### A target band gap among crystals that contain gallium

The aim is to find which of 15 crystals that contain gallium has a band gap of 2.86 eV, within 0.10 eV. The band gap is calculated for one candidate at a time with RPBE in GPAW. Before these calculations, the structures were relaxed with a different method, PBEsol. For every candidate, the mean atomic mass is known beforehand, as shown below.

| candidate | mean atomic mass (u) |
|---|---|
| Zn2AlGa3O8 (R-3m) | 35.35 |
| Ga4Mo (Immm) | 74.97 |
| GaBSbN (R3m) | 54.08 |
| Sr2GaSbO6 (Fm-3m) | 46.27 |
| Ti2GaC (P6_3/mmc) | 44.37 |
| ScGaSb2 (P3m1) | 89.55 |
| ScAl2Ga3N6 (P31m) | 32.68 |
| ZnGa2SnO6 (P-6m2) | 41.95 |
| AlGa2InSe6 (R3) | 75.51 |
| Ga2CuAgSe4 (I-4) | 78.34 |
| ScGa3In2N6 (Pm) | 47.32 |
| Ga3AlAs4 (Pm) | 66.98 |
| GaInSbP (Pmm2) | 84.32 |
| AlGaO3 (C2/m) | 28.94 |
| AlGa2InO6 (R3) | 37.72 |

Among crystals that contain gallium, a higher mean atomic mass has mostly come with a smaller band gap in earlier results. The search used this to decide which candidate to try.

1. The first candidate is Ga2CuAgSe4, and its band gap comes out as 0.23 eV.
2. This is too low, so a crystal with a lower mean atomic mass is next: AlGa2InO6, whose mean atomic mass is 37.72 u. It gives 2.82 eV.

This crystal meets the target within the tolerance, which ended the search after two runs.